Determination of the share of Se replaced by S at which CdSe (zinc blende) attains a specified bulk modulus

Which share of Se replaced by S gives CdSe (zinc blende) a bulk modulus of 53.3 GPa, to a tolerance of 0.4 GPa? Runs with PBE+D4 in CP2K 2026.2 settle the question. Runs can be performed only at 0, 25, 50, 75 and 100 %.

The first calculation, at 0 %, yields 49.2 GPa. The search began at the end of the range. That first value was too low. So the remaining settings all lie on one side. Next comes 50 %, which gives 53.1 GPa. The target of 53.3 GPa is met at 50 %, with 53.1 GPa, after two runs.